# Finding a crystal with a set band gap among crystals of space group C2/m

Goal: find among 9 crystals of space group C2/m a crystal whose band gap is 1.797 eV, within 0.070 eV. Each candidate was calculated separately with LDA in FLEUR MaX-R8.1. Structure relaxation had been done in advance, with PBE. For each candidate, the mean atomic mass was known beforehand:

```
candidate  mean atomic mass (u)
Al2O3                        20
Ga2O3                        37
MnCoNi6                      58
In2O3                        56
AlGa6N7                      39
Sc3In2N5                     43
HfTi3O8                      38
LaPb2PS6                     78
Pt4SiGe                     147
```

We used a trend from earlier results for crystals of space group C2/m: those with a higher mean atomic mass mostly have a smaller band gap. We started with Al2O3, which gave 4.368 eV. Too high. The next candidate, LaPb2PS6, had a higher mean atomic mass of 78 u and came out at 0.000 eV. The last two results, on a straight line, pointed to a mean atomic mass of about 54 u. Among those left, In2O3 (56 u) was nearest. Its result was 0.595 eV. Too low. The next candidate, Ga2O3, had a lower mean atomic mass of 37 u and came out at 1.860 eV. The result was within the tolerance, and the search ended with this crystal.